For AlGa3P4 (Amm2), the question is which biaxial strain in the (001) plane gives a volume per atom of 20.90 Å³ within 0.05 Å³. Each run is a PW91 calculation in GPAW. Calculations are available only at -2, -1, 0, +1 and +2 %.

A first calculation at 0 % yields 21.14 Å³. The last result is too high. As stretching a crystal usually gives it more volume, the next candidate is -2 %, whose run gives 20.68 Å³.

Drawing a straight line through the last two runs puts the target near -1.0 %. The closest available setting is -1 %, which gives 20.92 Å³. The result meets the target of 20.90 Å³ within the tolerance. The search is complete.